Locating the biaxial strain in its plane at which Sb2S3 (single layer) reaches a set minimum direct gap

We search for the biaxial strain in its plane that brings the minimum direct gap of Sb2S3 (single layer) to 1.465 eV, allowing 0.007 eV, using revPBE+D3(BJ) in CP2K. We can run the calculation at 0, +0.8, +1.6 and +2.4 %, but not at any other setting.

A first run at +2.4 % yields 1.363 eV.

Run one was made at the edge of the available settings. Its value was too low, which leaves settings on one side only. Setting +1.6 % comes next and gives 1.421 eV.

A straight line through the last two runs reaches the target at about +0.99 %. The nearest available setting is +0.8 %, which gives 1.469 eV.

That meets the target of 1.465 eV within the tolerance. The search ends after three runs.